The aim is to identify which of 13 crystals that contain titanium has a minimum direct gap of 4.287 eV, within 0.050 eV. The minimum direct gap is calculated for one candidate at a time, using HSE06 in VASP 6.6.1. All calculations were performed on structures that had been relaxed beforehand with PBEsol.

The mean atomic mass is already known for each candidate and is listed in the following table.

\begin{tabular}{lr}
\hline
candidate & mean atomic mass (u) \\
\hline
BaCaTi2O6 (Pmm2) & 36.91 \\
TiSiO4 (Imm2) & 23.32 \\
BaZrTiSnO6 (F-43m) & 49.11 \\
HfTiO4 (P2/c) & 48.39 \\
CaTiO3 (Pnma) & 27.19 \\
Hf2TiGeO8 (P2/m) & 50.46 \\
SrTiO3 (P6\_3/mmc) & 36.70 \\
TiGeO3 (P4mm) & 33.70 \\
ZrTiSn2O6 (Pmm2) & 47.25 \\
MgHfTiPbO6 (F-43m) & 55.39 \\
BaTi2PbO6 (P4/mmm) & 53.63 \\
HfTiN2F2 (P-4m2) & 48.73 \\
TiGeO4 (I4\_1/a) & 30.75 \\
\hline
\end{tabular}

In earlier results for crystals that contain titanium, those with a higher mean atomic mass have mostly shown a smaller minimum direct gap. The search makes use of this relation when selecting candidates.

1. The search begins with BaCaTi2O6. Its minimum direct gap is calculated to be 3.860 eV.
2. Since the result falls short of the target, the next candidate should have a lower mean atomic mass. TiGeO4, at 30.75 u, is selected and yields 4.268 eV.

The value agrees with the target of 4.287 eV within the tolerance, so this crystal is the one being looked for.